This search concerns HfC (rock salt) and its density. The target is 14.20 g/cm³, with a tolerance of 0.06 g/cm³. The setting to vary is the share of C replaced by N, and the runs use LDA in VASP. The only settings that can be computed are 0, 25, 50, 75 and 100 %.

At 50 %, the first run gives 13.76 g/cm³.

This is too low. With one run, the right direction is unknown. The second run uses 75 %. Its result is 14.06 g/cm³.

The value moved toward the target without reaching it. The search continues in the same direction at 100 %. It yields 14.37 g/cm³.

No available setting meets the target. The results for 75 % and 100 % lie on either side of 14.20 g/cm³. Both miss the tolerance. The closest is 75 %, which gives 14.06 g/cm³. Straight-line interpolation puts the target at about 86 %.

All runs from this section appear in the table below. They are given in the order in which they were made.

```
share replaced (%)  density (g/cm³)
50                            13.76
75                            14.06
100                           14.37
```